# On the strain along [0001] under uniaxial stress required for a given volume per atom of W4MoN5 (P-6m2)

For W4MoN5 (P-6m2), the strain along [0001] under uniaxial stress is sought at which the volume per atom comes to 10.085 Å³, within 0.007 Å³. Each run is a calculation with PET-OMAD-S in UPET 0.3.1. The set of settings at which calculations were possible is limited to 0, +1, +2 and +3 %.

The search begins at 0 %, where the value obtained is 10.064 Å³. The search has so far produced a value that is too low. As stretching a crystal usually gives it more volume, the next run is made at +1 %, which returns 10.098 Å³. The search ends without a suitable setting. Although 10.085 Å³ lies between the results for 0 % and +1 %, which are adjacent among the available settings, both fall outside the tolerance. Of these, +1 % comes closest, giving 10.098 Å³, and a straight line between the two results would reach the target near +0.6 %.